Among 14 crystals that contain nitrogen, we searched for one with an effective electron mass of 0.491 mₑ, within 0.020 mₑ, calculating the effective electron mass with PBEsol in Quantum ESPRESSO 7.5 for one candidate at a time. The minimum direct gap of each candidate, known from earlier calculations, is listed below.

```
candidate,structure,minimum direct gap (eV)
AlIn4N5,R-3m,0.60
Mg3ZnSi4N8,P1,4.18
Sc4InN5,I4/m,1.45
Y2GaInN4,R3m,1.17
GaInH6N2F6,Cm,4.81
In2BN3,P3m1,0.33
Si3N4,P6_3/m,4.38
GaAlN2,Pca2_1,2.98
ScGaB2N4,Cm,2.07
AlGa2P2N,Imm2,0.36
AlGa5N6,R3,2.26
ZnAl2SnN4,Pm,0.79
LaHfNO2,I2_12_12_1,2.72
Ge2N2O,Imm2,3.05
```

Candidates were chosen according to earlier findings for crystals that contain nitrogen, in which a larger minimum direct gap mostly accompanied a larger effective electron mass. The search started with AlGa5N6 and obtained 0.197 mₑ. Since the value fell short of the target, the next candidate was chosen with a larger minimum direct gap. The calculation for Mg3ZnSi4N8 (4.18 eV) yielded 0.356 mₑ. The value lay below the target, and the search moved to a larger minimum direct gap. The candidate GaInH6N2F6, with a minimum direct gap of 4.81 eV, gave 0.555 mₑ. A linear estimate from the last two results indicated a minimum direct gap of about 4.61 eV. The nearest remaining candidate, Si3N4 (4.38 eV), yielded 0.496 mₑ. The target was met by Si3N4, at 0.496 mₑ, after four runs.